Goal: find among 12 crystals that contain iron one with a shear modulus of 29.22 GPa within 2.00 GPa. Candidates are calculated one after another using SevenNet-0 in SevenNet 0.13.0. The volume per atom of each candidate is known from earlier calculations. The table below lists them.

| candidate | structure | volume per atom (Å³) |
|---|---|---|
| Mn3Ga2Fe3 | Amm2 | 12.01 |
| Fe2NiPt | R-3m | 13.00 |
| Fe2TeSO8F2 | C2 | 13.54 |
| FeCoPdIr | Pmmm | 13.10 |
| ZnFeCo2 | P4/mmm | 11.62 |
| Fe3Co4Pd4Pt | Pmm2 | 13.23 |
| CdFeCo2 | Heusler | 13.20 |
| GaFe6Sn | P4/mmm | 13.03 |
| ScTa2FeO8 | Imm2 | 11.84 |
| Ca2FeMoSi2 | P-4m2 | 20.60 |
| Fe3PdN | Pm-3m | 11.52 |
| MnFeCo4Ni2 | P3m1 | 10.69 |

Earlier results for crystals that contain iron show a trend. Those with a larger volume per atom mostly have a lower shear modulus. This guides the choice of the next candidate.

Mn3Ga2Fe3 is calculated first. It gives 35.86 GPa. Too high. So the next pick has a larger volume per atom. Fe2NiPt, with 13.00 Å³, gives 39.21 GPa. Unexpected: Fe2NiPt ends up further from the target. The volume per atom is not the whole story. The search continues. Since the result is too high, Fe2TeSO8F2 is chosen next for its larger volume per atom of 13.54 Å³. Its calculated value is 29.06 GPa. This is the crystal the search was for. The search ends.